The strain along [001] under uniaxial stress that brings the volume per atom of LaAlO3 (I4/mcm) to 11.23 Å³ ± 0.01 Å³ is sought, using PBE in Quantum ESPRESSO. Runs are possible only at -1, 0, +1 and +2 %.

Starting at 0 % gives 11.19 Å³.

The current value is too low, and stretching a crystal usually gives it more volume. The search therefore moves to +1 %. The result there is 11.23 Å³.

That meets the target within the tolerance. The search stops here after two runs.